**Finding the strain along [11-20] under uniaxial stress that sets the density of WP (WC type)**

We look for the strain along [11-20] under uniaxial stress at which WP (WC type) has a density of 12.209 g/cm³, within 0.010 g/cm³. The runs use PBE in SIESTA. We can only run the calculations at -2, -1, 0, +1 and +2 %.

The first run, at 0 %, gives 12.083 g/cm³.

The value so far is too low. Since stretching a crystal usually lowers its density, the next setting is −2 %. It gives 12.203 g/cm³. The result meets the tolerance. We stop here.